Which of these 12 crystals that contain indium comes to a formation energy of -0.713 eV/atom within 0.080 eV/atom? Candidates are taken one at a time, with PBE calculations in VASP 6.6.1. For each candidate, the mean nearest-neighbour distance from previous calculations is listed below.

| candidate | structure | mean nearest-neighbour distance (Å) |
|---|---|---|
| In4SbAs3 | Cmmm | 2.88 |
| Lu2InN3 | Immm | 2.35 |
| InPb2N | Cmcm | 2.65 |
| Ga3In3Sb4AsP | Cm | 2.61 |
| Sc2Al3InN6 | Cm | 2.10 |
| AlIn3P4 | R3m | 2.50 |
| In2TeS2 | I4/mmm | 2.85 |
| Ga3InAsP3 | Cm | 2.42 |
| Li4AlGa2InO8 | C2 | 1.88 |
| In3Au | Pm-3n | 3.00 |
| InCuSnBi | P3m1 | 2.82 |
| MgHfIn6O12 | C2 | 2.06 |

For crystals that contain indium, earlier data show a higher formation energy mostly accompanying a larger mean nearest-neighbour distance. That trend informs which candidate comes next.

Starting with In4SbAs3: -0.015 eV/atom. Above target, hence a candidate with a smaller mean nearest-neighbour distance: Ga3In3Sb4AsP, with 2.61 Å, giving -0.154 eV/atom. As the result is above the target, the next candidate should have a smaller mean nearest-neighbour distance. Lu2InN3, at 2.35 Å, comes out at -1.154 eV/atom. Since that is too low, AlIn3P4 is run next for its larger mean nearest-neighbour distance (2.50 Å). It gives -0.309 eV/atom. Linear estimate from the last two results: a mean nearest-neighbour distance of about 2.43 Å. The closest remaining candidate is Ga3InAsP3, at 2.42 Å, which gives -0.346 eV/atom. Search closed without a match. On the results so far and the rule guiding the search, the crystal sought should have a mean nearest-neighbour distance between 2.35 Å and 2.42 Å, but none of the untried candidates falls in that range. The nearest result was that of Ga3InAsP3, at -0.346 eV/atom.